The task is to find the volume per atom at which HgTe (zinc blende) has a pressure of 0 GPa, within 1 GPa. The calculations use PBE0 in VASP. Results can be obtained at 31.223, 31.887, 32.55 and 35.207 Å³ only.

At 31.887 Å³, the first calculation gives 6 GPa. So far the value is too high. It is known that a smaller volume means a higher pressure. This points to 32.55 Å³ as the next setting. The result is 4 GPa. The direction was right, but the step was too small. The next run is at 35.207 Å³ and gives 0 GPa. This matches the target of 0 GPa within the tolerance. The search stops here.